Runs at different values of the biaxial strain in the (010) plane were performed with PBEsol in GPAW in order to bring the in-plane stress of ZnAl4Ag2Pd (Amm2) to -0.690 GPa, within 0.200 GPa. Runs can be carried out at -1.6, -0.8, +0.8 and +1.6 % and at no other settings.

The search is started at +0.8 %, which yields 1.399 GPa.

Because more stretching needs more tensile stress, and the current value is too high, the search was moved to -1.6 %. There, -1.266 GPa was obtained.

A straight line through the last two results reaches the target at about -1.08 %. The nearest available setting, -0.8 %, gives -0.235 GPa.

Between the neighbouring settings -1.6 % and -0.8 %, the calculated values enclose the target of -0.690 GPa, yet neither is close enough to it. Of the two, -0.8 % is closer, giving -0.235 GPa. The target is estimated by linear interpolation to be reached near -1.15 %.